At which strain along [001] under uniaxial stress does the uniaxial stress of Al4CoNi2Cu (Pmmm) reach 1.1 GPa, within 0.1 GPa? PET-OMat-S calculations in UPET 0.3.1 answer this. The answer is limited to the computed settings, which are -1.5, -0.75, +0.75 and +1.5 %.

A first calculation at +0.75 % yields 0.6 GPa. So far the value is too low. It is known that more stretching needs more tensile stress. Accordingly +1.5 % is tried next and yields 1.1 GPa. With this run the target of 1.1 GPa is reached within the tolerance, after two runs in all.